The task was to identify which of 12 crystals of three elements has a mean nearest-neighbour distance of 2.3015 Å within 0.0400 Å. The mean nearest-neighbour distance was computed successively for individual candidates with PET-MAD-S 1.6 in UPET. The known values of the mean atomic mass for the candidates are given in the following table.

| candidate | mean atomic mass (u) |
|---|---|
| GaIn3P4 (Amm2) | 67 |
| Al2InAs3 (I-4m2) | 66 |
| LaScO3 (P6_3/mmc) | 46 |
| MgCuSn (half-Heusler) | 69 |
| Ga3SbP2 (P3m1) | 65 |
| CaLiPb2 (F-43m) | 115 |
| AlCuO2 (R-3m) | 31 |
| CrMoO6 (P4/n) | 30 |
| ZrWTe4 (Pc) | 131 |
| Pt4GePb (P-6m2) | 177 |
| Ta3WC4 (C2/c) | 97 |
| Ti3VSi8 (Amm2) | 35 |

Among crystals of three elements, a higher mean atomic mass has mostly been found together with a larger mean nearest-neighbour distance in earlier results, and the selection of candidates was guided accordingly.

For AlCuO2, the first candidate, the calculation yields 1.8693 Å. As the result falls short of the target, we turned to a crystal with a higher mean atomic mass, namely MgCuSn (69 u), which yields 2.6767 Å. A straight line through the two most recent results meets the target at a mean atomic mass near 51 u. The nearest remaining candidate, LaScO3 with 46 u, gives 2.1264 Å. Fitting a straight line to the last two points, the target corresponds to a mean atomic mass near 53 u. Ga3SbP2, at 65 u, is the nearest candidate left and yields 2.4003 Å. The search concluded without a match. On the basis of the results obtained and the rule that guided the selection, the desired crystal should have a mean atomic mass between 46 u and 65 u, but none of the untried candidates falls within this interval. The closest result was that of Ga3SbP2, at 2.4003 Å.